# Matching a target Debye temperature within crystals that contain hafnium

The question is which of 9 crystals that contain hafnium reaches a Debye temperature of 574.7 K within 6.0 K. Each candidate gets its own PET-MAD-S 1.6 calculation in UPET. I list the volume per atom of each candidate here, as known from earlier calculations.

| candidate | structure | volume per atom (Å³) |
|---|---|---|
| Zr3Hf3CN5 | P2/m | 12.06 |
| Hf2SnN4 | Imma | 13.12 |
| Zr3Hf5Si8 | Pm | 17.21 |
| YHfC2 | R-3m | 14.28 |
| HfNb3N4 | P-6m2 | 10.88 |
| ZrHf3N4 | Pm-3m | 11.76 |
| ZrHf2WC4 | C2/m | 11.95 |
| CaHfZnIr | F-43m | 18.80 |
| Zr4Hf3N7 | C2/m | 11.94 |

In earlier results for crystals that contain hafnium, the volume per atom and the Debye temperature mostly move in opposite directions, with a larger volume per atom usually meaning a lower Debye temperature. This guides my choice.

Starting with Hf2SnN4, I obtain a Debye temperature of 436.9 K. The value falls short, so the next candidate is HfNb3N4, with the smaller volume per atom of 10.88 Å³. I get 639.7 K. The last two results define a straight line that reaches the target at a volume per atom of about 11.60 Å³. Of the candidates not yet calculated, ZrHf3N4 (11.76 Å³) is closest, and its result is 476.3 K. After three runs, I have not found a suitable crystal. The results and the search rule place the wanted volume per atom between 10.88 Å³ and 11.76 Å³, and no remaining candidate lies there. HfNb3N4 came closest, with 639.7 K.